Goal: find the biaxial strain in the plane normal to [111] at which the volume per atom of Pt (fcc) reaches 15.33 Å³, within 0.05 Å³. Calculated with r2SCAN in the unnamed plane-wave code. The available settings are -2.39, -2.24, 0, +1.15 and +4.86 %. Nothing in between can be run.

Run 1, at -2.39 %, gives 15.03 Å³. So far the value is too low. We know that stretching a crystal usually gives it more volume. That points to 0 %, which gives 15.31 Å³. This meets the target of 15.33 Å³. Done after two runs.